**Worked example: a target minimum direct gap among crystals of space group I-42m**

Exercise: which of 15 crystals of space group I-42m has a minimum direct gap of 1.003 eV, within 0.070 eV? The minimum direct gap is calculated with PBEsol in GPAW, one candidate at a time.

Start from mean nearest-neighbour distance, known for each candidate from earlier calculations.

```
candidate,mean nearest-neighbour distance (Å)
Na2CdSnTe4,2.9527
SrTiAl2O6,1.9619
ZrZnCu2Se4,2.4249
LiAg2PS4,2.2294
NaAlHg2S4,2.3888
KLaTi2O6,2.0808
Al4Sb3As,2.5517
BaAl2SnO6,2.0234
BaCaHf2O6,2.1859
Mg2AlCuS4,2.3176
NaLaTi2O6,2.0569
Al4CN2O,1.9152
AlIn3P4,2.4398
Al3InSb4,2.6789
K2HgSnTe4,2.9933
```

Guide: in earlier results for crystals of space group I-42m, the minimum direct gap is mostly smaller where the mean nearest-neighbour distance is larger. Calculating Mg2AlCuS4 first yields a minimum direct gap of 2.043 eV. Since the value is too high, Al3InSb4 follows, its mean nearest-neighbour distance being larger at 2.6789 Å. It yields 1.039 eV. This crystal meets the tolerance and ends the search.